**Screening point defects in crystals that contain nitrogen for a target defect formation energy**

The task is to find, among 8 point defects in crystals that contain nitrogen, a crystal whose defect formation energy is -2.113 eV to within 0.100 eV. Each candidate is calculated in turn with r2SCAN, using VASP. For every candidate the outward shift of the neighbours is known from earlier calculations, and the table below summarises these values.

| candidate | crystal structure | defect | mean outward shift of neighbours (Å) |
|---|---|---|---|
| Al3GaSbN3 | – | Al vacancy (site 3 of 3), sheet, cell of 31 atoms | 0.20 |
| YSc2InN4 | R-3m | In-on-Sc antisite, cell of 32 atoms | 0.05 |
| Al2GaN3 | Cm | N vacancy (site 3 of 6), cell of 35 atoms | -0.03 |
| Ti3CN2 | P-3m1 | Ti vacancy (next to 3 C and 3 N), cell of 23 atoms | 0.08 |
| Al5GaN6 | P3m1 | Al-on-Ga antisite, cell of 48 atoms | -0.05 |
| Ga5InN6 | Cm | Ga vacancy (site 4 of 5), cell of 23 atoms | 0.18 |
| Hf4C3N | Pm-3m | Hf vacancy (next to 4 C and 2 N), cell of 31 atoms | 0.11 |
| TiMoN2 | Pmm2 | Ti vacancy, cell of 31 atoms | 0.10 |

Since earlier results for point defects in crystals that contain nitrogen show that those with a larger outward shift of the neighbours mostly have a higher defect formation energy, we let the outward shift of the neighbours guide our choice.

We begin the search with the Al vacancy in Al3GaSbN3, obtaining a defect formation energy of 7.772 eV. Because the value is above the target, we look for a smaller outward shift of the neighbours and take the Al-on-Ga antisite in Al5GaN6 (-0.05 Å). Its result is -2.084 eV. This crystal is therefore the one we were looking for, and the search ends here.